At which strain along [100] under uniaxial stress does the band gap of TiO2 (Pnma) reach 2.95 eV, within 0.01 eV? Calculations with PBEsol in VASP 6.6.1 answer this. Calculations are available only at 0, +0.5, +1 and +1.5 %.

At +0.5 %, the first result is 3.01 eV.

The value is above the target. The direction is not yet known, so a second run follows at 0 %. The result is 3.09 eV.

A linear estimate from the last two runs puts the target near +0.87 %. The closest setting is +1 %, which gives 2.95 eV.

The result lies within the tolerance. No further runs were needed.